The search is for a crystal among 12 crystals of space group C2/m whose band gap is 3.084 eV, within 0.300 eV. Candidates are calculated one at a time with HISS+SOC in the unnamed code.

Earlier calculations give the volume per atom of each candidate, as listed below.

```
candidate,volume per atom (Å³)
GeSn2Se4,25.60
MgSb2O6,12.07
GeSn2Te2Se2,27.79
GeSn2Te4,30.91
BaW2O6,14.92
MgNb2O6,12.20
MgV2O6,13.00
BaW2Se6,28.36
SrW2O6,13.83
MgBi2O6,13.22
MgAs2O6,12.31
MgTa2O6,12.22
```

Since earlier results for crystals of space group C2/m mostly pair a larger volume per atom with a smaller band gap, the candidates are chosen accordingly.

The calculation for the first candidate, GeSn2Te4, yields 0.000 eV. Too low a result calls for a smaller volume per atom. The choice falls on GeSn2Se4, whose volume per atom is 25.60 Å³, and it gives 0.000 eV. Since the value is too low, BaW2O6 is chosen next for its smaller volume per atom of 14.92 Å³. It yields 3.000 eV. This crystal meets the target, and the search ends after three runs.